Task: find the biaxial strain in the (001) plane at which ZnCd3Te2Se2 (Pm) has a mean nearest-neighbour distance of 2.569 Å ± 0.002 Å, using Stillinger-Weber in LAMMPS 22 Jul 2025. Runs can be done only at -2.25, -1.5, -0.75 and 0 %.

A first calculation at 0 % yields 2.590 Å. So far the result is too high, and stretching a crystal usually moves its atoms apart. The search therefore moves to -1.5 % and obtains 2.572 Å. The change helped but was not enough. At -2.25 %, further along, the result is 2.563 Å. The search ends without a match. -2.25 % and -1.5 % are adjacent settings whose results bracket 2.569 Å, but neither is within the tolerance. Closest: -1.5 %, giving 2.572 Å. A straight line between the two reaches the target near -1.75 %.